# Finding the biaxial strain in the (100) plane that gives CuPt (C2) a chosen volume per atom

The aim is to find the biaxial strain in the (100) plane at which CuPt (C2) has a volume per atom of 13.63 Å³, within 0.04 Å³. Method: PET-OMat-S in UPET. Calculations can be done at -3.6, -2.4, -1.2 and 0 % and at no other setting.

A run at 0 % yields 13.91 Å³. So far the result is too high. Because stretching a crystal usually gives it more volume, the search moves to -2.4 %, which gives 13.53 Å³. The target sits between the runs at -2.4 % and 0 %, so the next run is at -1.2 %, with 13.72 Å³. No available setting reaches 13.63 Å³ within the tolerance. The results for -2.4 % and -1.2 %, which are neighbours, enclose it. Of these, -1.2 % is closer, giving 13.72 Å³. Drawing a straight line between them, the target is met near -1.8 %.